## Screening of crystals that contain calcium for a target formation energy

The task is to find which of 12 crystals that contain calcium has a formation energy of -1.7504 eV/atom, within 0.0900 eV/atom. The formation energy is calculated for one candidate at a time with MACE-MPA-0 in MACE. Values of volume per atom for each candidate, from earlier calculations, are listed below.

```
candidate	structure	volume per atom (Å³)
CaTl3	Cu3Au type	29.0
Ca4AsPO	I4mm	22.8
CaSnSe2	R-3m	27.9
Ca4SeCI2	C2/m	27.9
Ca4TiRuO8	Cmmm	12.8
CaBi2	Cmcm	32.0
CaPt3O4	Pm-3n	12.5
CaSb2O6	P-31m	13.9
CaFe2As2	I4/mmm	16.0
CaSi	Cmcm	23.6
CaNbSO2	P4/mmm	16.1
BaCaZr2O6	Fm-3m	14.9
```

Among crystals that contain calcium, a larger volume per atom has mostly been found together with a higher formation energy in earlier results. This trend is used to select candidates. The search starts with Ca4TiRuO8, which gives -2.7194 eV/atom. The result falls short of the target. The next candidate has a larger volume per atom: Ca4AsPO (22.8 Å³), which gives -1.7315 eV/atom. The target is reached with Ca4AsPO (-1.7315 eV/atom), after two runs.